**Pressure and the mean nearest-neighbour distance of Ba2Ag2SeC (P-6m2)**

The task is to find the pressure at which Ba2Ag2SeC (P-6m2) has a mean nearest-neighbour distance of 2.7092 Å, within 0.0009 Å. The runs use PBEsol in VASP. The calculations can be done at 0, 0.5, 1 and 1.5 GPa and at no other setting.

At 0 GPa, the first run gives 2.7211 Å.

Because pressure usually brings the atoms closer together and the current value is too high, the next setting to try is 1 GPa. This yields 2.7091 Å. The result is close enough to the target 2.7092 Å. No further run is needed.